A crystal with a surface energy of 0.448 J/m², within a tolerance of 0.020 J/m², is sought among 10 films with (001) faces that contain tellurium. Calculations are performed one crystal at a time, with PBEsol in Quantum ESPRESSO. The table below lists the mean nearest-neighbour distance of the candidates, as determined in earlier calculations.

```
candidate      crystal structure    film  mean nearest-neighbour distance (Å)
Cs2Te(001)                  Pnma  17.1 Å                                 3.68
PdPtTe4(001)              P2_1/c   9.8 Å                                 2.68
RbAuTe(001)                 Pmma  14.4 Å                                 2.96
RuTe2(001)                  Pa-3   9.6 Å                                 2.57
LaSbTe(001)               P4/nmm   9.4 Å                                 3.18
LaTe(001)              rock salt  16.0 Å                                 3.14
NiPt2Te3(001)               C2/m   7.6 Å                                 2.49
SnTe(001)              rock salt   6.3 Å                                 2.89
ReTe2(001)                  Pa-3  13.1 Å                                 2.64
PbTe(001)              rock salt   6.4 Å                                 2.99
```

Earlier results for films with (001) faces that contain tellurium show that those with a larger mean nearest-neighbour distance mostly have a lower surface energy. This is used to guide the choice of candidates.

Starting with NiPt2Te3(001), a value of 0.654 J/m² was obtained. Since the value was above the target, PdPtTe4(001) was tried next, with a larger mean nearest-neighbour distance of 2.68 Å. The result was 0.460 J/m². The target of 0.448 J/m² is thereby met within the tolerance, and this crystal is identified as the one sought.